## How the biaxial strain in the (001) plane controls the volume per atom of MgHgS2 (P-4m2)

We want the biaxial strain in the (001) plane at which MgHgS2 (P-4m2) has a volume per atom of 24.04 Å³, give or take 0.02 Å³. To find it we run PBEsol calculations with Quantum ESPRESSO. Now, runs can be done at -2, -1, 0, +1 and +2 %, but not at any other setting.

Our opening run at 0 % yields 23.89 Å³. What we have so far is too low. Physics helps here: stretching a crystal usually gives it more volume. Following that, the next setting is +2 %, and it gives 24.05 Å³. This lands close enough to 24.04 Å³, so we are done after two runs.